Here is our question. Which of 11 crystals that contain aluminium has a band gap of 1.56 eV, within 0.06 eV? We calculate the band gap for one candidate at a time, using RPBE in Quantum ESPRESSO. Before these calculations, the structures were relaxed. The method used for that step was PBE.

The mean atomic mass does not need to be calculated. The table below gives it for every candidate.

| candidate | structure | mean atomic mass (u) |
|---|---|---|
| Al2O3 | R-3c | 20.4 |
| YScAlN3 | Pmmm | 33.8 |
| AlAs | zinc blende | 51.0 |
| Al3InN4 | P3m1 | 31.5 |
| Al4AsP3 | P-43m | 34.5 |
| VAlSn2O8 | I-4 | 36.9 |
| LaAl3Cu | I4mm | 56.7 |
| AlGaAg2O4 | P-3m1 | 47.1 |
| Nb3AlCo8 | C2/m | 64.8 |
| AlIn2N3 | I-4m2 | 49.8 |
| ScAlN2 | R-3m | 25.0 |

Earlier work on crystals that contain aluminium gives us a hint. If the mean atomic mass is higher, the band gap is mostly smaller. We follow this hint when choosing.

The search starts at Al2O3. There the band gap is 6.00 eV. The result is above what we want. We turn to AlAs, which has a higher mean atomic mass of 51.0 u. Its calculation gives 1.58 eV. This crystal is the one we wanted. The search ends after two runs.